Which of 14 crystals that contain aluminium has an estimated Vickers hardness of 5.3 GPa, within 0.3 GPa? We calculated the estimated Vickers hardness with PET-OMAD-S in UPET, one candidate at a time.

Earlier calculations provide the formation energy for all candidates, as summarised below.

```
candidate            formation energy (eV/atom)
AlIn6Sb7 (R3m)                          -0.0747
Al4Sb3P (Pmm2)                          -0.1982
InAlN2 (Pmc2_1)                         -0.7260
Al5GaIn6As2P10 (P1)                     -0.3466
Al2In3Sb3P2 (Imm2)                      -0.1507
AlIn2As2P (I-4m2)                       -0.2702
Al2BAsP2 (I-4m2)                        -0.2360
AlGaIn4Sb2P4 (Cm)                       -0.2014
Al7InAs3P5 (Cm)                         -0.4678
Al2InN3 (I-4m2)                         -0.9402
Al2In3AsP2N2 (Pm)                       -0.2162
AlGaIn2Sb4 (I-4)                        -0.0941
Al2SbAs (P3m1)                          -0.2373
Al2In3As4N (R3m)                        -0.1349
```

Among crystals that contain aluminium, a higher formation energy has mostly been found together with a lower estimated Vickers hardness in earlier results, and the selection of candidates was guided accordingly. The first candidate, AlGaIn2Sb4, gives an estimated Vickers hardness of 3.4 GPa. As the result falls short of the target, we turned to a crystal with a lower formation energy, namely AlIn2As2P (-0.2702 eV/atom), which yields 4.4 GPa. A straight line through the two most recent results meets the target at a formation energy near -0.4287 eV/atom. The nearest remaining candidate, Al7InAs3P5 with -0.4678 eV/atom, gives 5.7 GPa. Fitting a straight line to the last two points, the target corresponds to a formation energy near -0.4070 eV/atom. Al5GaIn6As2P10, at -0.3466 eV/atom, is the nearest candidate left and yields 5.1 GPa. With the tolerance met, this crystal is identified as the one sought.